### Screening crystals that contain aluminium for a prescribed band gap

We search 8 crystals that contain aluminium for a band gap of 2.69 eV within 0.20 eV. The band gap of each candidate is calculated separately with WC in SIESTA. Structure relaxation had been done separately with PBE. The mean atomic mass of each candidate is already known and is listed below.

| candidate | structure | mean atomic mass (u) |
|---|---|---|
| YAlSi2O7 | C2/m | 26 |
| AlGaCu2O4 | P-3m1 | 36 |
| Al2GaSbN2 | P2_1 | 46 |
| Al6BAs6P | Imm2 | 47 |
| ZnAl4Pd | I422 | 47 |
| Al2CoCu | R3m | 44 |
| AlF3 | R-3c | 21 |
| GaAlSb2 | Cm | 85 |

We rely on a trend found in earlier results for crystals that contain aluminium. A higher mean atomic mass there mostly comes with a smaller band gap. This trend informs which candidate to try.

The search starts with ZnAl4Pd, which gives 0.00 eV. The value lies below the target. The next choice is YAlSi2O7, with a lower mean atomic mass of 26 u. It gives 4.40 eV. Drawing a straight line through the last two results gives a mean atomic mass near 34 u. AlGaCu2O4, with a mean atomic mass of 36 u, is the nearest candidate left and yields 1.20 eV. By the search rule and the results so far, the wanted crystal should have a mean atomic mass from 26 u to 36 u. Among the untried candidates, none has a mean atomic mass in this range. The search therefore ends here. The closest result is 1.20 eV, obtained for AlGaCu2O4.